At what biaxial strain in the (0001) plane does the density of AlGaInSb3 (P3m1) reach 5.50 g/cm³, within 0.01 g/cm³? Calculations with PBEsol in GPAW answer this. Calculations can be done for -3.6, -2.4, -1.2 and 0 % and for no other setting.

The first setting tried is 0 %. It yields 5.22 g/cm³.

So far the result is too low. We know that stretching a crystal usually lowers its density. That points to -1.2 %, which gives 5.31 g/cm³.

A straight line through the last two runs reaches the target near -3.7 %. The nearest available setting is -3.6 %, which gives 5.50 g/cm³.

This is within the tolerance. The search ends.